# HC2 (P2_1/c): setting the volume per atom by pressure

For HC2 (P2_1/c), we search for the pressure that gives a volume per atom of 8.90 Å³, with a tolerance of 0.06 Å³. The calculations use HSE06+D3(BJ) in the unnamed code. Calculations are limited to this set: 0, 1, 2 and 3 GPa.

The first run, at 0 GPa, gives 9.49 Å³.

We know that pressure lowers the volume per atom. With the current value too high, that points towards 1 GPa, and the run there gives 8.88 Å³. That falls within the tolerance, so the search is finished.